Which of 10 crystals of four elements has a band gap of 1.70 eV, within 0.10 eV? The band gap is calculated for one candidate at a time with DD-RSH-CAM in VASP 6.6.1. Prior to these calculations, the structures were relaxed with r2SCAN.

Each candidate's mean atomic mass is available beforehand and is shown below.

```
candidate     structure  mean atomic mass (u)
Sc2AlInN4          P3m1                    36
MgSiAsP      I2_12_12_1                    40
MgScNO           P4/mmm                    25
MgPbAsP      I2_12_12_1                    84
Al3Ga3Sb5As        P3m1                    81
MgGeAsP      I2_12_12_1                    51
Zn2AlAgS4         I-42m                    49
BaHfN2O8          P-3m1                    39
La2HSe2F          P-6m2                    76
MgSnAsP      I2_12_12_1                    62
```

For crystals of four elements, earlier results indicate that the band gap is mostly smaller when the mean atomic mass is higher. The search makes use of this. The search begins with Sc2AlInN4. Its band gap is 2.99 eV. Because this is too high, the search moves to MgGeAsP, a crystal with a higher mean atomic mass of 51 u. Its result is 1.99 eV. With the result above the target, we continue with MgSnAsP, whose mean atomic mass is higher at 62 u. It gives 1.67 eV. This crystal matches the target of 1.70 eV within the tolerance and is the one that was looked for.